Which of 15 crystals that contain zinc had an elastic constant C12 of 29.3 GPa, within 5.0 GPa? To find out, we calculated the elastic constant C12 of one candidate at a time, using PBE+D3(BJ) in VASP.

The volume per atom of each candidate was already known from earlier calculations. We listed these values in the table below.

```
candidate,structure,volume per atom (Å³)
ZnSnO2,I4mm,16.2
ZnGeN2,R3m,11.7
ZnTe,zinc blende,28.2
Zn3Te2Se,P3m1,26.3
MgZnAsI,P3m1,28.5
ZnCl2,P4_2/nmc,24.1
Zn2BrN,P3m1,17.7
Zn2PBr,P3m1,23.4
ZnHgI4,P-4m2,37.8
ZnSiN2,P3m1,10.5
ZnCl2,R-3m,21.3
ZnO,wurtzite,12.1
Sc2Zn2S5,P-3m1,18.5
ZnSiN2,R3m,10.5
ZnS,zinc blende,19.5
```

Among crystals that contain zinc, a larger volume per atom had mostly gone together with a lower elastic constant C12 in earlier results. This pattern helped us decide which candidate to try. Our first calculation was for Zn3Te2Se, which gave 36.5 GPa. This was too high, so next we chose a crystal with a larger volume per atom: ZnTe, whose volume per atom is 28.2 Å³. It gave 39.6 GPa. Against the rule of thumb, ZnTe took us further from the target. This showed that the volume per atom alone did not decide the result, and the search went on. We were above the target. Following the rule of thumb, we tried MgZnAsI, whose volume per atom of 28.5 Å³ is larger. The result was 32.6 GPa. Since this matched the target of 29.3 GPa closely enough, we had found the crystal we wanted.